At which strain along [0001] under uniaxial stress does the minimum direct gap of InAlN2 (P3m1) come to 0.87 eV, within 0.01 eV? Calculations with PBEsol, carried out in FLEUR MaX-R8.1, are used to answer this. Calculations can be carried out only at the following settings: -1, -0.5, 0, +0.5 and +1 %.

At 0 %, the first calculation yields 0.95 eV. The result lies above the target, and one run alone does not indicate the direction of change. A second run at +0.5 % gives 0.91 eV. A straight line through the last two runs reaches the target at about +1.00 %. The nearest available setting is +1 %, which gives 0.87 eV. This result is acceptable within the tolerance, which ends the search.